### Which of the crystals of three elements has the required maximum zone-centre phonon frequency without LO shift?

Worked exercise: from a list of 11 crystals of three elements, identify one with a maximum zone-centre phonon frequency without LO shift of 202.5 cm⁻¹, give or take 20.0 cm⁻¹. The calculations use PBE in VASP 6.6.1 and are done one by one. We start from the following table, which gives the known mean atomic mass of each candidate.

| candidate | mean atomic mass (u) |
|---|---|
| Mg4ZrN4 (P-43m) | 27.2 |
| MgCdSe2 (P6_3mc) | 73.7 |
| ZrHf3O8 (P1) | 62.9 |
| NbGe2Sn (P-4m2) | 89.2 |
| Sc3AlN4 (Cmmm) | 27.2 |
| Cs2IBr (P4/mmm) | 118.2 |
| Nb2CN (P4/mmm) | 53.0 |
| GePbSe4 (Cmmm) | 99.3 |
| Ti2RuRe (Heusler) | 95.8 |
| Mg2ZrO4 (spinel) | 29.1 |
| CaMg7Sn4 (P-43m) | 57.1 |

We are guided by earlier results for crystals of three elements: within this group, a higher mean atomic mass mostly goes with a lower maximum zone-centre phonon frequency without LO shift.

1. The first candidate is Nb2CN, whose maximum zone-centre phonon frequency without LO shift comes out at 533.2 cm⁻¹.
2. That is too high, so we turn to a crystal with a higher mean atomic mass: GePbSe4, whose mean atomic mass is 99.3 u. It gives 173.5 cm⁻¹.
3. Drawing a straight line through the two most recent results, we expect the target near a mean atomic mass of 95.6 u. The closest remaining candidate is Ti2RuRe, at 95.8 u, which yields 282.5 cm⁻¹.

After three runs, the position is as follows. The search rule and the values already obtained place the wanted mean atomic mass between 95.8 u and 99.3 u, yet no remaining candidate lies within those limits. The nearest we came was GePbSe4, with 173.5 cm⁻¹.